This memo tracks a search: for Zn5Te4Se (Cm), what strain along [001] under uniaxial stress brings the minimum direct gap to 2.32 eV within 0.01 eV? Each run uses TASK in VASP. Structural relaxation was done separately and earlier, with r2SCAN. The choice is restricted to the settings we can actually run, which are 0, +1, +2 and +3 %.

Our first run is at 0 %. It comes out at 2.46 eV.
Too high at the very first setting, which was already at the edge of the range. So the search can only continue on one side, and +2 % is the next stop. It returns 2.34 eV.
That moved toward the target but fell short, so we push on to +3 % and get 2.28 eV.
No setting hits the target. The target of 2.32 eV falls between the results for +2 % and +3 %, but neither lands within the tolerance. The closest is +2 %, at 2.34 eV. A straight line between the two puts the target at roughly +2.3 %.